We ask which of 15 crystals that contain scandium has a mean nearest-neighbour distance of 2.1591 Å, within 0.0300 Å, and calculate the mean nearest-neighbour distance one candidate at a time with MACE-MPA-0 in MACE.

For every candidate, we know the mean atomic mass in advance, as the table shows.

| candidate | structure | mean atomic mass (u) |
|---|---|---|
| MgSc4CdO8 | F-43m | 31.75 |
| ScTiInSiO7 | P1 | 31.61 |
| ScNbH2 | Pmmm | 34.97 |
| LaYSc2O6 | Fm-3m | 41.37 |
| ScZnInO4 | R3m | 41.31 |
| Sc2GaInO6 | R3 | 37.04 |
| CaSc2SnO6 | R3 | 34.47 |
| Sc3S2 | R-3m | 39.80 |
| NaScSn2O6 | C2/m | 40.14 |
| La3Sc | Imm2 | 115.42 |
| Sc5InN6 | P2/m | 35.30 |
| Ba2ScTaO6 | Fm-3m | 59.66 |
| Sc2Ga2P3N | I4/mmm | 42.04 |
| SrScTaZnO6 | F-43m | 47.49 |
| LaScSi2O7 | C2 | 32.00 |

Among crystals that contain scandium, a higher mean atomic mass mostly goes with a larger mean nearest-neighbour distance, according to earlier results. The search uses this to pick the next candidate.

The search starts with La3Sc and yields 3.5205 Å. The result exceeds the target. We therefore pick SrScTaZnO6, whose mean atomic mass is lower at 47.49 u, and obtain 2.1437 Å. This crystal is the one the search looks for, so it ends here.